To identify which of 14 crystals that contain oxygen has a density of 5.52 g/cm³ within 0.10 g/cm³, we compute the density of individual candidates sequentially with CHGNet 0.3.0 in the chgnet package. Known values of mean atomic mass for the candidates are given below.

```
candidate,mean atomic mass (u)
HfTiO4 (C2),48
Sr2ZnWO6 (P2_1/c),52
SnSiO4 (Cmmm),35
Ti2ZnNiO6 (R3),32
La4Ni3O8 (I4/mmm),57
SrNbO3 (cubic perovskite),46
La3Ti2N3O4 (I-4m2),52
MnCuO2 (P-1),38
TiO2 (I4_1/amd),27
Mn2P2O7 (C2/m),26
Li8VO6 (R-3),13
HfSO (P2_13),76
NiCuO4 (Imma),31
Rb2TaNbO6 (Pmm2),54
```

The choice of the next candidate is informed by earlier results for crystals that contain oxygen, in which the density tends to be higher where the mean atomic mass is higher. The search starts with MnCuO2, which gives 5.14 g/cm³. The value lies below the target. The next candidate, SrNbO3, has a higher mean atomic mass of 46 u and gives 5.56 g/cm³. This crystal is therefore the one sought, and the search ends after two runs.